The task is to pick, from 13 crystals of space group I-4m2, a crystal whose band gap is 1.61 eV, give or take 0.06 eV. Each candidate is calculated in turn with r2SCAN, using the unnamed plane-wave code.

Earlier calculations give us the volume per atom of every candidate. These values are collected in the following table.

```
candidate  volume per atom (Å³)
GeSb2Te4                   31.8
Al3SbP2                    23.2
GaP                        20.2
HgTe                       28.0
Sc8H                       22.7
GaB2As3                    16.4
Zn3SO2                     14.0
AlB2N3                      7.3
Nb3Au2H                    15.5
B3As2N                     10.9
InP                        25.2
InAs                       28.5
B3AsN2                      8.2
```

Earlier results for crystals of space group I-4m2 show that those with a larger volume per atom mostly have a smaller band gap. We can use this to guide our choice among the candidates.

1. Our first choice is AlB2N3, and the calculation gives 3.83 eV.
2. To bring the value down, a crystal with a larger volume per atom is needed. Al3SbP2, with a volume per atom of 23.2 Å³, gives 1.33 eV.
3. From a straight line through the two most recent results, we aim for a volume per atom of about 21.4 Å³. The nearest candidate left is GaP, at 20.2 Å³, and the calculation gives 1.61 eV.

We can stop here: this crystal meets the target of 1.61 eV.